The goal was to identify which of 13 point defects in crystals that contain indium has a substitution energy of 1.52 eV to within 0.20 eV. For this purpose, the substitution energy was calculated with r2SCAN in VASP, one candidate after another.

Values of the distance to the site's neighbours for all candidates are available from earlier calculations and are listed below.

| candidate | crystal structure | defect | mean distance to neighbours (Å) |
|---|---|---|---|
| In2AsP | P3m1 | Cd-doped, cell of 36 atoms | 2.60 |
| YScInN3 | P3m1 | Pb-doped, cell of 24 atoms | 2.44 |
| ScGa2InO6 | R3 | Ge-doped, cell of 40 atoms | 2.00 |
| AlIn3As2P2 | Cmm2 | Sn-doped, cell of 32 atoms | 2.70 |
| Al4GaInAs6 | C222 | Sb-doped, cell of 24 atoms | 2.62 |
| Ga2InN3 | P6_3mc | Sn-doped, cell of 36 atoms | 2.11 |
| Al3InSb3As | R3m | Cd-doped, cell of 32 atoms | 2.76 |
| AlInAs2 | P-4m2 | Sn-doped, cell of 32 atoms | 2.71 |
| Al5InSb3As3 | P3m1 | Pb-doped, cell of 48 atoms | 2.77 |
| GaIn3Br3 | Pm-3m | Ge-doped, cell of 28 atoms | 2.95 |
| Sc2AlInN4 | Pmm2 | Ga-doped, cell of 32 atoms | 2.24 |
| LiInO2 | I4_1/amd | Zn-doped, cell of 32 atoms | 2.14 |
| Y3InN4 | R-3m | Cd-doped, cell of 32 atoms | 2.48 |

Earlier results for point defects in crystals that contain indium link a larger distance to the site's neighbours to a lower substitution energy in most cases, and this tendency served as a guide in choosing among them.

The search started with Sn-doped AlInAs2, whose substitution energy comes out as 1.92 eV. This is above the target, so we turned to a crystal with a larger distance to the site's neighbours, namely Pb-doped Al5InSb3As3 (2.77 Å), which gives 1.50 eV. With agreement within the tolerance, this crystal is the one sought, found after two runs.